### Tuning the maximum zone-centre phonon frequency without LO shift of TiSiO4 (Cmmm) by biaxial strain in the (010) plane

At which biaxial strain in the (010) plane does the maximum zone-centre phonon frequency without LO shift of TiSiO4 (Cmmm) equal 967 cm⁻¹, within 2 cm⁻¹? The question is answered by rigid-ion Morse calculations in LAMMPS 22 Jul 2025. Results may be obtained at -2.25, -1.5, -0.75 and 0 %, but not at intermediate or other settings.

The initial run is made at 0 % and gives 953 cm⁻¹. The value from the first run was too low, and that run already used an extreme setting. So the search can only go one way. −1.5 % comes next and gives 981 cm⁻¹.

A straight line through the last two runs reaches the target at about −0.75 %. The nearest available setting, −0.75 %, gives 966 cm⁻¹. As this is within the tolerance of the target value, no further runs were made. The search required three runs.